Target: an ionisation energy of 6.9 eV within 0.1 eV. Candidates: 13 films with (001) faces. Calculations: PBEsol, CP2K, one at a time.

Values of band gap from earlier calculations are as follows.

```
candidate      crystal structure                    film  band gap (eV)
ZrNF(001)                 P2_1/c                   7.9 Å           1.72
LiScO2(001)             P4_12_12                   6.6 Å           3.47
NbInO4(001)                 P2/c                   7.7 Å           2.59
Sn3Se2O4(001)                  –  8 Å, Se at the surface           0.55
PbS(001)               rock salt                  15.0 Å           0.66
Al2SiO5(001)                Cmcm                   9.1 Å           5.12
HfO2(001)                 P2_1/c                   7.8 Å           4.15
Hg2As3I(001)                C2/c                   4.2 Å           1.30
Cu2S(001)                      –  8 Å, Cu at the surface           0.88
Sn3S2O4(001)                   –   8 Å, S at the surface           0.77
PbTe(001)              rock salt                  13.1 Å           0.89
Si(001)                  diamond         5.4 Å, H-capped           2.06
LaNbO4(001)               I4_1/a                  11.7 Å           3.86
```

In earlier results for films with (001) faces, the ionisation energy is mostly higher where the band gap is larger. This is used to select among the candidates. Starting with Hg2As3I(001), the ionisation energy comes out as 5.1 eV. Too low, so a crystal with a larger band gap is next: LiScO2(001), with band gap 3.47 eV. It gives 5.1 eV. Since the last result is too low, the next candidate has a larger band gap: Al2SiO5(001), at 5.12 eV, giving 8.2 eV. The linear estimate for the band gap is about 4.43 eV, and of the remaining candidates HfO2(001) comes nearest, with 4.15 eV. It gives 7.3 eV. A straight line through the last two results puts the target at a band gap of about 3.72 eV. Nearest among those left: LaNbO4(001) (3.86 eV), which gives 6.9 eV. The result matches the target 6.9 eV, so this is the crystal looked for. The search stops after five runs.